Adjusting thickness of a film with (10-10) faces to reach a target minimum direct gap for InP (wurtzite)

Question: at which thickness of a film with (10-10) faces does the minimum direct gap of InP (wurtzite) reach 1.186 eV, within 0.040 eV? Answered with PBEsol calculations in Quantum ESPRESSO. Runs are limited to 3.6, 7.2, 10.8 and 14.4 Å.

First run at 3.6 Å: 1.729 eV.
The first run used a setting at one end of the available range, and its value came out too high. Only settings on one side remain, so the next run uses 7.2 Å. It gives 1.172 eV.
That lies close enough to the target of 1.186 eV, and the search stops here after two runs.